**Search over biaxial strain in the (001) plane for a target band gap of Rb3Na2Br5 (I4/mmm)**

For Rb3Na2Br5 (I4/mmm), the question was at which biaxial strain in the (001) plane its band gap would equal 3.77 eV, within 0.01 eV. It was answered with PBE calculations run in VASP. Only 0, +1.5, +3 and +4.5 % were available as settings for the runs.

A first run was made at +4.5 %, giving 3.68 eV. The value from the first run, made at the edge of the available settings, was too low. This left settings on one side only. +3 % came next and gave 3.72 eV. A straight line through the last two runs reached the target at about +1.1 %. The nearest available setting was +1.5 %, which gave 3.77 eV. This met the target within the tolerance. In all, three runs were made.